In this exercise, the band gap of 10 crystals of space group P-4m2 is calculated one at a time with rev-vdW-DF2 in VASP until one comes within 0.080 eV of 1.262 eV. Before starting, look at the formation energy of the candidates, which earlier calculations provide:

<table>
<tr><th>candidate</th><th>formation energy (eV/atom)</th></tr>
<tr><td>Pb2SeO</td><td>−0.438</td></tr>
<tr><td>CrCuTe2</td><td>0.013</td></tr>
<tr><td>ZrGeO4</td><td>−2.502</td></tr>
<tr><td>MnFeTe2</td><td>−0.058</td></tr>
<tr><td>TiGeO4</td><td>−2.377</td></tr>
<tr><td>MgZnCl4</td><td>−1.610</td></tr>
<tr><td>HfGeO4</td><td>−2.560</td></tr>
<tr><td>FeCoTe2</td><td>−0.046</td></tr>
<tr><td>MgAu2F12</td><td>−1.358</td></tr>
<tr><td>MgAg2F12</td><td>−1.219</td></tr>
</table>

The choice is guided by earlier results for crystals of space group P-4m2, where a smaller band gap is mostly found together with a higher formation energy.

First, MgZnCl4 is calculated, giving 3.978 eV. That is too high, so the next candidate should have a higher formation energy: FeCoTe2, with −0.046 eV/atom. It gives 0.000 eV. A straight line through the last two results puts the target at a formation energy of about −0.542 eV/atom. Among the candidates left, Pb2SeO comes nearest (−0.438 eV/atom), and it gives 0.000 eV. That is too low, so the next candidate should have a lower formation energy: MgAu2F12, with −1.358 eV/atom. It gives 1.263 eV. This crystal matches the target of 1.262 eV within the tolerance, so it is the one we were looking for.